Control of the ionisation energy of B2PN (P3m1) by the thickness of a film with (11-20) faces

For B2PN (P3m1), the thickness of a film with (11-20) faces is sought at which the ionisation energy comes to 4.7 eV within 0.1 eV. The runs use revPBE in SIESTA. The geometries used here had been relaxed with PBEsol. Calculations are available only at the following settings: 4.3, 5.8, 7.2 and 8.6 Å.

At 8.6 Å, the first run yields 4.5 eV.

A value that is too low at an extreme setting leaves one direction open. The search moves to 7.2 Å, which gives 4.7 eV.

The value falls inside the tolerance around the target, 4.7 eV, and the search ends.